Finding the share of Ru replaced by Co that gives HfRuB (P-62m) the right lattice parameter a

To settle which share of Ru replaced by Co yields a lattice parameter a of 6.3223 Å for HfRuB (P-62m), within 0.0200 Å, a series of PBEsol calculations was run in VASP. Because runs can only be performed at 0, 33.3, 66.7 and 100 %, the question comes down to choosing among these settings.

The first run, at 100 %, gives 6.0096 Å. Since the opening run was already at an extreme setting and fell short, the search could only move in one direction from there. It turned next to 66.7 %, which yields 6.1454 Å. On a linear estimate, the target lies at about 23 %. The nearest setting that can be used is 33.3 %, and it gives 6.3129 Å. The result sits close enough to the target to count as a hit, and the search finishes after three runs.